It is to be found which of 16 films that contain tellurium reaches an electron affinity of 4.120 eV to within 0.100 eV. For this, HSE03 calculations in VASP 6.6.1 are run on one candidate at a time. The structures used here had been relaxed beforehand with PBE.

Earlier calculations provide the band gap of every candidate, as shown below.

```
candidate,crystal structure,film,band gap (eV)
ZnCdTeSe(11-20),P3m1,8.7 Å,2.1
TeO2(010),P2_12_12_1,7.7 Å,4.0
Ge2TeS(010),Cm,6.0 Å,1.1
Sn2TeSe(11-20),R-3m,8.8 Å,1.0
Na2Li4Te3(111),–,"11 Å, Na at the surface",2.0
Sb4Te3Se3(010),C2/m,8.3 Å,1.5
Cd2TeS(11-20),–,"8 Å, Te at the surface",2.5
Pb5TeS4(11-20),R-3m,4.3 Å,2.1
Li2Te(111),–,"11 Å, Li at the surface",3.4
Li4Cu2Te3(111),–,"11 Å, Cu at the surface",1.8
Li4In2Te3(111),–,"11 Å, In at the surface",2.0
InCuTe2(110),I-42d,8.9 Å,1.3
CdHgTeSe(11-20),–,"9 Å, Te at the surface",1.7
SnPb2TeS2(11-20),P3m1,8.7 Å,1.3
Sc2GeTe2Se2(100),Imm2,8.6 Å,0.9
ScCuTe2(11-20),P3m1,8.5 Å,1.6
```

The selection is guided by a trend seen in earlier results for films that contain tellurium: where the band gap is larger, the electron affinity is mostly smaller.

1. A first calculation was made for Sb4Te3Se3(010), giving 3.921 eV.
2. The value is too low. The search moves to a smaller band gap. For InCuTe2(110), with 1.3 eV, the result is 3.927 eV.
3. Since the result was too low, Ge2TeS(010) was chosen next for its smaller band gap of 1.1 eV. A value of 4.157 eV was obtained.

Since this crystal meets the target, it is taken as the result of the search, which required three runs.